Calculations with PBEsol in VASP are used to find the biaxial strain in the (001) plane at which HfO2 (rutile) has a density of 9.24 g/cm³, to within 0.02 g/cm³. No settings other than -0.8, 0, +0.8 and +1.6 % were considered in the runs.

The search is started at 0 %, which gives 9.44 g/cm³. So far the value is too high. +1.6 % is tried next, since stretching a crystal usually lowers its density. It gives 9.24 g/cm³. The target of 9.24 g/cm³ is met within the tolerance, and the search is stopped.